This entry seeks the biaxial strain in the (100) plane at which NiPt2IrSi4 (Pm) has a mean nearest-neighbour distance of 2.406 Å. A deviation of 0.003 Å is accepted. The runs use PET-OMat-S in UPET. The permitted settings are -3, -1.5, 0, +1.5 and +3 %. Runs at other settings are not possible.

Starting at 0 % gives a value of 2.394 Å.

The value so far is too low. It is known that stretching a crystal usually moves its atoms apart. The next setting is chosen on the side this points to. That setting is +1.5 %. It gives 2.408 Å.

This is close enough to the target. No further runs are needed.